We calculate the elastic constant C12 of 9 crystals of four elements one after another, with MACE-MPA-0+D3(BJ) in MACE, until one lands within 4.0 GPa of 16.9 GPa.

Earlier calculations give the formation energy of each candidate:

| candidate | structure | formation energy (eV/atom) |
|---|---|---|
| Mg2SiSnO6 | R3 | -2.620 |
| BiSb3Te5Se | R3m | -0.203 |
| Na2TaNbO6 | R-3 | -2.738 |
| Na2TlAgO2 | I4mm | -0.942 |
| SrCaPCl | P4/mmm | -1.738 |
| TiSn2Se3S3 | P3m1 | -0.712 |
| SiPbAsP | R3m | 0.103 |
| ScInCdO4 | R3m | -2.265 |
| GaCu2BS4 | I-4 | -0.545 |

Earlier results for crystals of four elements show a trend: as the formation energy grows, the elastic constant C12 mostly falls. This trend steers the choice of the next candidate.

1. The candidate Na2TaNbO6 goes first and gives 84.7 GPa.
2. The result exceeds the target. We move to a higher formation energy and pick Na2TlAgO2 (-0.942 eV/atom), which gives 14.9 GPa.

The value falls within the tolerance, which makes this the crystal the search looks for.